Among 10 films that contain magnesium, the one with an ionisation energy of 6.1 eV is to be found, to within 0.1 eV. The candidates are calculated one at a time in GPAW with HSE06@PBE. The crystal structures used here had been relaxed beforehand with a different method, r2SCAN.

From earlier calculations, the band gap is already available for every candidate. These values are shown below.

```
candidate,crystal structure,film,band gap (eV)
MgSiN2(010),Pna2_1,6.5 Å,3.972
MgZnTe2(11-20),R3m,4.4 Å,3.410
MgGeP2(110),I-42d,8.2 Å,1.775
MgInBr3(001),Pnma,7.6 Å,3.858
MgCd2Te2Se(010),Cm,11.2 Å,2.393
MgC2(001),I4/mmm,14.1 Å,3.341
Mg3P2(111),Pn-3m,10.4 Å,2.055
MgHf2O5(001),Cmcm,10.4 Å,5.155
Mg3HgSe2S2(11-20),P3m1,4.1 Å,3.508
LiMgAs(110),half-Heusler,4.4 Å,2.267
```

For films that contain magnesium, the band gap and the ionisation energy have mostly risen together in earlier results: a larger band gap went with a higher ionisation energy. The next candidate is chosen on this basis.

First, Mg3P2(111) is calculated, and a value of 4.6 eV is found. This result is too low, so a crystal with a larger band gap is chosen next: MgInBr3(001), whose band gap is 3.858 eV. It gives 6.6 eV. The next candidate is chosen with a straight line through the last two results, which meets the target at a band gap of about 3.407 eV. This is closest to MgZnTe2(11-20) (3.410 eV), which gives 6.2 eV. Since the result is close enough to the target, 6.1 eV, this crystal is taken as the answer.